This search asks which pressure gives ZnO (zinc blende) a Young's modulus of 96 GPa, within 2 GPa. The calculations are done with PBEsol in Quantum ESPRESSO. Runs can be done at 0, 5, 10 and 15 GPa, but not at any setting in between or beyond.

At 0 GPa, the first result is 107 GPa. The first run used the setting at one end of the range, and its value came out too high. That leaves only settings on one side, so the next run uses 5 GPa. It gives 96 GPa. That meets the target of 96 GPa. The search is complete after two runs.